The task for Al4Co2NiPt (P4/mmm) is to find the thickness of a film with (110) faces that brings its density of states near the Fermi level to 0.98 states/eV per atom, within 0.02 states/eV per atom, using PBEsol calculations in VASP 6.6.1. Of all possible settings, only 4, 6, 8 and 9.9 Å can be used in a run.

First run at 9.9 Å: 0.59 states/eV per atom. With the starting run at the edge of the range and its value too low, all remaining candidates lie on one side. Result for 6 Å: 0.74 states/eV per atom. Still short of the target, though the direction was right. Next is 4 Å, with 0.98 states/eV per atom. This meets the tolerance. Search finished.